**Picking a crystal by its longitudinal speed of sound among crystals of space group Pm**

The task: find, among 9 crystals of space group Pm, a crystal whose longitudinal speed of sound is 6.3 km/s within 0.1 km/s. We run r2SCAN in VASP, one candidate at a time.

The table shows the mean nearest-neighbour distance of every candidate, taken from earlier calculations.

```
candidate	mean nearest-neighbour distance (Å)
Al3GaAs2P2	2.387
AlGa2BP2N2	1.863
Si7Pb	2.383
Al2In2SbAs3	2.525
Al3GaSbAs2P	2.442
AlInSbAs	2.585
Cd4Te2SeS	2.652
Al2Ga2Sb2AsP	2.471
Al2GaInSb2As2	2.560
```

In earlier results for crystals of space group Pm, the longitudinal speed of sound was mostly lower where the mean nearest-neighbour distance was larger. This tells us which candidate to try next.

1. We start with AlInSbAs: 4.4 km/s.
2. That is too low, so the next pick has a smaller mean nearest-neighbour distance: Si7Pb, at 2.383 Å. It gives 6.3 km/s.

This is the crystal we were after, found after two runs.